This report tracks a search: we vary the pressure for TlPbI3 (cubic perovskite) until its density reaches 6.59 g/cm³ within 0.06 g/cm³, calculating with PET-MAD-S 1.6 in UPET. We restrict the search to 0, 2, 4 and 6 GPa, since the setup allows runs at these settings only.

The first run, at 0 GPa, gives 5.36 g/cm³. The result so far is too low. Since pressure raises the density, the search moves to 4 GPa, which gives 6.25 g/cm³. The last two runs define a straight line that meets the target at roughly 5.5 GPa. We take 6 GPa, the nearest available setting, and obtain 6.58 g/cm³. That meets the tolerance, and the search for 6.59 g/cm³ ends here.